## Crystals of space group Pmm2: identification of a crystal with a specified Debye temperature

Target: Debye temperature of 257.9 K, within 10.0 K, among 13 crystals of space group Pmm2. Method PET-OMat-S, program UPET 0.3.1, one candidate per run.

From earlier calculations, the volume per atom is available for every candidate. These values are tabulated below.

| candidate | volume per atom (Å³) |
|---|---|
| Ca2NbFeO6 | 12.96 |
| Al2Ni3Cu3 | 11.78 |
| MnCoNi4Pt2 | 12.44 |
| MnNiPd2 | 13.93 |
| AlTlAsP | 25.72 |
| LiScTeS | 22.72 |
| TiNi3Ir3W | 13.39 |
| HfTaNb2N4 | 11.04 |
| HfTa2NbN4 | 11.19 |
| AlGaSbAs | 26.83 |
| NbPtIrMo5 | 15.88 |
| MnFe2Co3Ni6 | 11.07 |
| AlGaIn2SbAs3 | 28.02 |

The selection was guided by earlier results for crystals of space group Pmm2, according to which those with a larger volume per atom mostly have a lower Debye temperature. For TiNi3Ir3W, taken first, the Debye temperature is found to be 400.1 K. Too high. Next is LiScTeS, whose volume per atom is larger (22.72 Å³). Result: 327.1 K. Since the result is too high, AlGaSbAs follows, its volume per atom being larger at 26.83 Å³. It gives 297.1 K. To bring the value down, AlGaIn2SbAs3 is calculated (volume per atom 28.02 Å³, larger): 260.0 K. The crystal sought is therefore this one. No further candidates were examined.